**Screening crystals of space group P6/mmm that contain copper for a prescribed Fermi velocity**

Among 9 crystals of space group P6/mmm that contain copper, one is to be found whose Fermi velocity equals 9.986 ×10⁵ m/s within a tolerance of 0.300 ×10⁵ m/s. The candidates are calculated one after another, with PBEsol in VASP 6.6.1.

Earlier calculations give the mean nearest-neighbour distance of the candidates, which is tabulated below.

| candidate | mean nearest-neighbour distance (Å) |
|---|---|
| Cu2Mo | 2.4433 |
| LiCu2 | 2.4167 |
| MgCu2 | 2.5352 |
| TaCu2 | 2.4905 |
| InCu2 | 2.5709 |
| NaCu2 | 2.5504 |
| ThCu2 | 2.6842 |
| Cu2W | 2.4519 |
| TiCu2 | 2.4539 |

Earlier results for crystals of space group P6/mmm that contain copper show that those with a larger mean nearest-neighbour distance mostly have a higher Fermi velocity. This is used to guide the choice of the next candidate.

TiCu2 is calculated first. The result is 4.048 ×10⁵ m/s. Since the result falls short of the target, the next candidate should have a larger mean nearest-neighbour distance. InCu2 is chosen (2.5709 Å), and 11.103 ×10⁵ m/s is obtained. A straight line through the last two results puts the target at a mean nearest-neighbour distance of about 2.5524 Å. Of the remaining candidates, NaCu2 comes nearest (2.5504 Å), and it gives 10.113 ×10⁵ m/s. The search is concluded here, as this crystal gives the required value.